# The share of Cd replaced by Hg at which CdSe (wurtzite) reaches a target transverse speed of sound

The aim is to find the share of Cd replaced by Hg that brings the transverse speed of sound of CdSe (wurtzite) to 1.72 km/s within 0.04 km/s. We calculate this with Stillinger-Weber in LAMMPS 22 Jul 2025. We compute this quantity only at 0, 16.7, 66.7, 83.3 and 100 %.

The search begins at 100 %, which yields 1.51 km/s.

The search starts at one end of the range, where the value turns out too low. The remaining settings all lie on one side, and the run with 66.7 % returns 1.74 km/s. This result lies within the tolerance, and the search ends.